**Looking through crystals of space group P4/mmm for a crystal with a given density**

The task is to find, among 12 crystals of space group P4/mmm, a crystal with a density of 4.90 g/cm³, within 0.20 g/cm³. Each candidate is calculated in turn with LDA in SIESTA. For every candidate, the mean atomic mass is already known and listed here.

| candidate | mean atomic mass (u) |
|---|---|
| TiNbB2 | 40.6 |
| ScBN2 | 20.9 |
| ZrInN2 | 58.5 |
| TaAlPt2 | 149.5 |
| Ti2AlAgO6 | 32.7 |
| ZnPd | 85.9 |
| Ge2SnS3 | 60.0 |
| Ba2GePbO6 | 65.0 |
| Mg2ZnCdO4 | 36.3 |
| RbNaPb2F6 | 63.7 |
| BaHf2PbO6 | 79.8 |
| NaBiTe2 | 121.8 |

Among crystals of space group P4/mmm, a higher mean atomic mass has mostly gone with a higher density in earlier results, which helps us decide what to try.

1. The search begins with NaBiTe2, which gives 6.66 g/cm³.
2. Too high. We move to ZnPd, whose mean atomic mass is lower at 85.9 u, and get 10.83 g/cm³.
3. Against expectation, ZnPd ends up further from the target. The mean atomic mass is only part of the picture, and the search continues. With the result above the target, the next choice is ScBN2, which has a lower mean atomic mass of 20.9 u. Its result is 3.90 g/cm³.
4. A linear estimate from the last two results points to a mean atomic mass near 30.3 u. Among those left, Ti2AlAgO6 is closest with 32.7 u, and its result is 5.09 g/cm³.

This is close enough, so the search ends with this crystal after four runs.